Which of 14 crystals of three elements had a formation energy of -0.3381 eV/atom, within 0.0700 eV/atom? To find out, we calculated the formation energy of one candidate at a time, using PBEsol in GPAW 26.7.0. For every candidate, the mean atomic mass was known in advance. It is given in the table below.

| candidate | structure | mean atomic mass (u) |
|---|---|---|
| Ca3BN3 | P4/mmm | 25 |
| AlInP2 | Pmc2_1 | 51 |
| Co2NiSn6 | P-3m1 | 99 |
| Ge2SnO4 | Pbam | 47 |
| NaLiCl2 | Amm2 | 25 |
| SnCO4 | C2 | 32 |
| SnPb5Se6 | C2/m | 136 |
| InAuSe2 | P3m1 | 117 |
| Ba2IrO4 | I4/mmm | 76 |
| Mg2Cu3Si | P6_3/mmc | 45 |
| Fe6SiSn | R-3m | 60 |
| MgSnPb | Fmmm | 117 |
| PdTeS | Pca2_1 | 89 |
| MgCuS2 | C2/m | 38 |

We used a trend seen in earlier results for crystals of three elements: those with a higher mean atomic mass mostly had a higher formation energy. This guided which candidate we picked.

Our first calculation was for MgSnPb, which gave -0.0427 eV/atom.

The result was above the target. We therefore picked Co2NiSn6, with a lower mean atomic mass of 99 u, and got -0.1845 eV/atom.

A straight line through the last two results put the target at a mean atomic mass of about 80 u. Of the candidates left, Ba2IrO4 came nearest (76 u), and it gave -1.9638 eV/atom.

Using a linear estimate from the last two results, we expected the target at a mean atomic mass of about 97 u. Among the remaining candidates, PdTeS was nearest, at 89 u. It gave -0.2935 eV/atom.

Since this matched the target of -0.3381 eV/atom closely enough, we had found the crystal we wanted.